Calculations with PET-MAD-S 1.6 in UPET are used to search 11 crystals of three elements. The target is an elastic constant C12 of 101 GPa, with a tolerance of 3 GPa. One candidate is calculated at a time.

The mean nearest-neighbour distance of each candidate is known from earlier calculations. The values are listed below.

| candidate | structure | mean nearest-neighbour distance (Å) |
|---|---|---|
| Li2MgPb | P6_3/mmc | 2.8543 |
| LiZnP | half-Heusler | 2.4724 |
| Ga3SbAs2 | P3m1 | 2.4840 |
| MgHgS2 | P-4m2 | 2.4835 |
| TiSiO4 | F-43m | 1.6467 |
| TaNb2Mo3 | P4/mmm | 2.7937 |
| NaCuI2 | P4/mmm | 3.0120 |
| GaAlN2 | P-4m2 | 1.9074 |
| MgCdSe2 | R-3m | 2.7722 |
| Cs4SnS4 | P-43m | 2.9073 |
| BaHF | half-Heusler | 2.6949 |

We draw on earlier results for crystals of three elements. In these, a larger mean nearest-neighbour distance usually comes with a lower elastic constant C12. The search is guided accordingly.

The first candidate is Cs4SnS4. Its elastic constant C12 comes out as 8 GPa. Too low. We move to a smaller mean nearest-neighbour distance and select TiSiO4, with 1.6467 Å. There the value is 101 GPa. The result matches the target of 101 GPa. This crystal is the one sought.